This example shows how to search for the share of Si replaced by Ge that brings the bulk modulus of Si (diamond) to 88.3 GPa, within 1.0 GPa. Each run is a PBEsol calculation in the unnamed code. You cannot pick any setting you like, though. A run can be carried out at 0, 25, 50, 75 and 100 % only.

Our first calculation is at 100 %. The result is 68.0 GPa. Because the first run was already at an extreme setting and came out too low, only settings in the other direction remain. We therefore move to 50 %, which gives 81.1 GPa. Fitting a straight line to the last two runs puts the target at about 23 %. Running at the nearest available setting, 25 %, we obtain 87.6 GPa. That is close enough to the target of 88.3 GPa, and we can stop.

The runs discussed above are collected in the table below, in the order in which they were carried out.

```
share replaced (%)  bulk modulus (GPa)
100                               68.0
50                                81.1
25                                87.6
```